The aim is to find, among 10 crystals of space group P-1, a crystal with a mean nearest-neighbour distance of 2.72 Å, allowing 0.03 Å. Calculations with SevenNet-0 in SevenNet are done for one candidate after another. The table below lists the mean atomic mass of each candidate, which is already known.

```
candidate      mean atomic mass (u)
K4TeO5                        36.40
SrCaMg2O8                     25.36
LaMnCrIr2As12                 89.96
LaLuTa2O8                     66.98
MgGe2O5                       31.20
Na4TeO5                       29.96
BaGe2O5                       45.32
YSc6GaN8                      33.78
NbMo3                         95.19
Li4TeO5                       23.54
```

Earlier results give a useful pointer here: among crystals of space group P-1, those with a higher mean atomic mass tend, in most cases, to have a larger mean nearest-neighbour distance as well.

1. The first candidate is YSc6GaN8, and its mean nearest-neighbour distance comes out as 2.23 Å.
2. As the value is too low, the next candidate should have a higher mean atomic mass. For LaMnCrIr2As12, with 89.96 u, the calculation gives 2.47 Å.
3. That falls short of the target, which points to a higher mean atomic mass. The next candidate is NbMo3 (95.19 u), and it yields 2.72 Å.

That crystal meets the target within the tolerance, so the search concludes here, having taken three runs.